We are looking for a crystal with a mean nearest-neighbour distance of 3.02 Å, within 0.04 Å, among 10 crystals of space group Fm-3m that contain iodine. The mean nearest-neighbour distance of each candidate is calculated with PBE in Quantum ESPRESSO, one by one. What we already know is the mean atomic mass of each crystal:

| candidate | mean atomic mass (u) |
|---|---|
| KPb2IO6 | 67.64 |
| NaPb2IO6 | 66.03 |
| Rb2TeI6 | 117.77 |
| RbPb2IO6 | 72.28 |
| Rb2WI6 | 124.02 |
| Cs2SnI6 | 127.33 |
| K2ReI6 | 113.98 |
| Rb2SnI6 | 116.78 |
| Cs2TeI6 | 128.31 |
| LiPb2IO6 | 64.42 |

Earlier results for crystals of space group Fm-3m that contain iodine offer a useful guide: those with a higher mean atomic mass mostly have a larger mean nearest-neighbour distance as well.

We start with KPb2IO6, which comes out at 2.18 Å. Since the value falls short, we look for a higher mean atomic mass and choose K2ReI6, with 113.98 u. Its result is 3.04 Å. That settles it: this crystal is the one we were after.